**Which share of Hf replaced by Zr gives SrHfO3 (I4/mcm) the lattice parameter c we want**

The question is at which share of Hf replaced by Zr the lattice parameter c of SrHfO3 (I4/mcm) reaches 8.3325 Å, within 0.0060 Å. I answered it with SevenNet-0 calculations in SevenNet. At the moment the only settings I can compute are 0, 25, 50, 75 and 100 %.

I started at 75 %. That gives 8.4199 Å. That is too high. One run doesn't show which way to go, so I made a second one at 25 %. It gives 8.3621 Å.

The change went the right way but fell short. Going on to 0 % gives 8.3325 Å. That result meets the target within the tolerance. No further runs are needed.

Here are all the runs, in the order I made them.

```
share replaced (%)	c (Å)
75	8.4199
25	8.3621
0	8.3325
```